We search for the biaxial strain in the (100) plane that brings the mean nearest-neighbour distance of VPtTe4 (P2/m) to 2.6818 Å within 0.0020 Å, using PBE+D3(BJ) in GPAW 26.7.0. The available runs cover -3, -1.5, 0, +1.5 and +3 % and no settings in between.

Starting at 0 %, the result is 2.6907 Å. The current result is too high, and stretching a crystal usually moves its atoms apart. The search therefore tries −3 % next and obtains 2.6746 Å. A linear estimate from the last two results points to roughly −1.7 %, so the next run goes to −1.5 %, the closest available setting, and returns 2.6817 Å. This lies within the tolerance around the target of 2.6818 Å, so the search stops after three runs.